### Tuning the band gap of AlGa3O6 (Cm) by share of Ga replaced by In

The aim of this search is to find the share of Ga replaced by In at which the band gap of AlGa3O6 (Cm) reaches 1.80 eV, within 0.07 eV. Each setting is checked by a calculation with WC in GPAW 26.7.0. A prior relaxation with PBE provided the crystal structures on which these calculations are based. The available settings are 0, 33.3, 66.7 and 100 %, and runs at any other setting are not possible.

The search begins at 0 %, where the calculation gives 2.24 eV. With the starting setting at the edge of what is available and its result above the target, the search can only proceed in one direction. It moves to 66.7 %, where the calculation returns 1.37 eV.

The linear estimate from the last two runs is about 34 %. Taking the nearest available setting, 33.3 %, the calculation gives 1.84 eV. The value is close enough to the target, and the workflow ends the search at this point.

For reference, the runs described so far are listed below in the order in which they were performed.

| share replaced (%) | band gap (eV) |
|---|---|
| 0 | 2.24 |
| 66.7 | 1.37 |
| 33.3 | 1.84 |